Runs with rigid-ion Morse in LAMMPS 22 Jul 2025 determine at which biaxial strain in the (0001) plane the strain normal to the plane of AlCuO2 (R-3m) comes to -0.166 %, within 0.030 %. The settings open to calculation are -2.4, -1.2, +1.2 and +2.4 %, and no others.

First run at +2.4 %: -0.317 %. The current value is too low. It is known that a crystal that is stretched in a plane usually gets thinner across it. The next setting is therefore -1.2 %, giving 0.167 %. A straight line through the last two runs reaches the target at about +1.3 %. The nearest available setting, +1.2 %, gives -0.156 %. The target is met at +1.2 % with -0.156 %, after three runs.